## The share of P replaced by As at which LiZnP (half-Heusler) attains a given heat capacity at 300 K

The share of P replaced by As is sought at which LiZnP (half-Heusler) has a heat capacity at 300 K of 22.60 J/(K·mol of atoms), within 0.05 J/(K·mol of atoms), using calculations with PBEsol in VASP 6.6.1. Runs could be performed at 0, 25, 50, 75 and 100 % and at no other settings.

The first run, at 75 %, gives 22.83 J/(K·mol of atoms). With the value too high and only one run so far, a second run at 50 % is needed. It yields 22.59 J/(K·mol of atoms). This is close enough to the target, and two runs suffice. Interpolation between the runs puts exactly 22.60 J/(K·mol of atoms) at about 51.0 %.